**Which biaxial strain in the (001) plane gives PaIr3 (Cu3Au type) the density we want?**

I want the density of PaIr3 (Cu3Au type) to come to 19.444 g/cm³, within 0.050 g/cm³, and I search for the biaxial strain in the (001) plane that achieves this with PET-MAD-S 1.6 calculations in UPET. For this exercise, runs are possible at -2.4, -1.2, 0, +1.2 and +2.4 % only.

I start at 0 % and get 19.692 g/cm³. With the value too high, I look at what we know: stretching a crystal usually lowers its density. This points me to +1.2 %, and that run gives 19.426 g/cm³. That is close enough to 19.444 g/cm³, and the search ends.